Target static permittivity of LiH (rock salt): determination of the strain along [111] under uniaxial stress

Calculations with PBE in Quantum ESPRESSO 7.5 determine the strain along [111] under uniaxial stress at which the static permittivity of LiH (rock salt) comes to 14.59, within 0.05. Settings other than -2, -1, 0, +1 and +2 % are not available.

The first run, at 0 %, gives 14.82.

Since the result is too high and the direction is not yet known, a second run at −2 % follows, giving 14.41.

A straight line through the last two runs reaches the target at about −1.1 %. The nearest available setting, −1 %, gives 14.61.

The target 14.59 is met within the tolerance, which ends the search after three runs.